Question: at which pressure does the density of CsCl (CsCl type) reach 2.85 g/cm³, within 0.10 g/cm³? Answered with PBE calculations in the unnamed plane-wave code. Only the settings -2, -1, 0, 0.3, 0.7, 1.5, 5, 7.5 and 10 GPa are open for runs.

At 0.3 GPa the calculation gives 3.83 g/cm³.

So far the result is too high. Because pressure raises the density, the search moves to -1 GPa. The result there is 3.45 g/cm³.

The last two points put the target near -3.05 GPa on a straight line. Run at -2 GPa, the nearest available, gives 2.85 g/cm³.

That lies close enough to the target of 2.85 g/cm³, and the search stops here after three runs.

All runs described above are listed below in the order in which they were made.

| pressure (GPa) | density (g/cm³) |
|---|---|
| 0.3 | 3.83 |
| -1 | 3.45 |
| -2 | 2.85 |